# Among crystals of space group P-6m2, a crystal with the wanted volume per atom

Out of 12 crystals of space group P-6m2, we want the one with a volume per atom of 15.1 Å³ within 0.7 Å³. The volume per atom comes from PBE calculations in VASP 6.6.1, done candidate by candidate.

The table below lists the mean atomic mass of each candidate, which is already known.

| candidate | mean atomic mass (u) |
|---|---|
| Be7Te | 23.84 |
| NdAgO4 | 52.68 |
| Al4Pt | 60.60 |
| Al2B2As | 30.10 |
| Li2Hg | 71.49 |
| RbNa3Te2 | 68.27 |
| TiSi2 | 34.68 |
| Zr7Ge | 88.90 |
| Be2P | 16.33 |
| CdHgS2 | 94.28 |
| CsLi2 | 48.93 |
| Ga2GeO | 57.02 |

A useful guide for crystals of space group P-6m2: in earlier results, a higher mean atomic mass mostly came with a larger volume per atom. We choose candidates with this in mind.

1. The first candidate is RbNa3Te2. Its volume per atom comes out as 31.6 Å³.
2. That is too high, so next we take a crystal with a lower mean atomic mass: Be7Te, whose mean atomic mass is 23.84 u. It gives 11.5 Å³.
3. A linear estimate from the last two results points to a mean atomic mass of about 31.80 u. The closest remaining candidate is Al2B2As, at 30.10 u. It gives 14.2 Å³.
4. Fitting a straight line to the last two results gives an estimated mean atomic mass of 32.19 u. TiSi2, at 34.68 u, is the best match left. It yields 14.9 Å³.

That meets the target of 15.1 Å³ within the tolerance, and the search stops here.